# Finding the strain along [100] under uniaxial stress that gives B2PN (Amm2) a target density

Which strain along [100] under uniaxial stress brings the density of B2PN (Amm2) to 2.67 g/cm³, within 0.01 g/cm³? The answer is sought with PBE+D3(BJ) in Quantum ESPRESSO 7.5. Calculations are available only at the following settings: -4.5, -3, -1.5 and 0 %.

We start at 0 % and obtain 2.64 g/cm³. So far the result is too low. It is known that stretching a crystal usually lowers its density. The search therefore continues with −3 % and obtains 2.70 g/cm³. Drawing a straight line through the last two results puts the target near −1.5 %. At the nearest setting, −1.5 %, the result is 2.67 g/cm³. Here the result meets the tolerance, and the search ends.